### Finding the pressure at which Ge (diamond) reaches a target density

Goal: find the pressure that gives Ge (diamond) a density of 5.43 g/cm³, to within 0.01 g/cm³. Method: PBEsol in Quantum ESPRESSO. The available settings are 0, 0.5, 1 and 2 GPa. No other values can be run.

At 0 GPa, the first run gives 5.29 g/cm³.

So far the value is too low. Physics helps here: pressure raises the density. The next run therefore uses 0.5 GPa and gives 5.33 g/cm³.

Draw a straight line through the last two points. It hits the target near 1.75 GPa. The next run is at 2 GPa and gives 5.44 g/cm³.

The tolerance is met, and no further run is needed.